**Which value of the strain along [001] under uniaxial stress gives Sr2ZrTiO6 (Fm-3m) the wanted density**

Using PBE in GPAW 26.7.0, we searched for the strain along [001] under uniaxial stress at which Sr2ZrTiO6 (Fm-3m) has a density of 5.180 g/cm³, within 0.004 g/cm³. Only -3, -2, -1 and 0 % are available as settings for the runs.

At 0 %, the result is 5.124 g/cm³. It is known that stretching a crystal usually lowers its density. The result so far was too low, so the next setting was -2 %. This gave 5.182 g/cm³. This is within the tolerance, and the search ends.